Finding a wanted density of states near the Fermi level among films that contain vanadium

Which of 12 films that contain vanadium has a density of states near the Fermi level of 1.087 states/eV per atom, within 0.050 states/eV per atom? You calculate the density of states near the Fermi level for one candidate at a time with PBEsol in the unnamed code. The following table shows, for each candidate, the mean nearest-neighbour distance that earlier calculations report.

| candidate | crystal structure | film | mean nearest-neighbour distance (Å) |
|---|---|---|---|
| VAlCo2(110) | Heusler | 4.0 Å | 2.299 |
| Zr3VW2C6(11-20) | – | 9 Å, V at the surface | 2.112 |
| NbVN2(110) | Cmc2_1 | 3.9 Å | 2.002 |
| V2AlC(10-10) | P6_3/mmc | 10.0 Å | 2.149 |
| TiVO4(010) | Pc | 13.7 Å | 1.836 |
| V8Au(110) | I4/mmm | 6.3 Å | 2.528 |
| Ti2V7(111) | – | 8 Å, Ti at the surface | 2.482 |
| V7W2(111) | – | 8 Å, W at the surface | 2.440 |
| Nb2VSi6(001) | C222 | 6.5 Å | 2.527 |
| VO2(100) | P4_2/mnm | 11.3 Å | 1.840 |
| VGaC2(11-20) | P3m1 | 5.1 Å | 1.857 |
| VP(11-20) | NiAs type | 12.4 Å | 2.324 |

We pick candidates with a simple rule that holds for films that contain vanadium: a larger mean nearest-neighbour distance usually comes with a higher density of states near the Fermi level.

The search begins with Zr3VW2C6(11-20). The calculation yields a density of states near the Fermi level of 0.369 states/eV per atom. The result lies below the target. You move to a larger mean nearest-neighbour distance and pick V8Au(110) (2.528 Å), which yields 1.714 states/eV per atom. A straight line through the two latest results reaches the target at a mean nearest-neighbour distance of about 2.334 Å. The best match left is VP(11-20) (2.324 Å), and it yields 0.771 states/eV per atom. Joining the last two results by a straight line, you expect the target at a mean nearest-neighbour distance of about 2.392 Å. You pick V7W2(111), at 2.440 Å, and get 1.070 states/eV per atom. That matches the target of 1.087 states/eV per atom, and the search ends after four runs.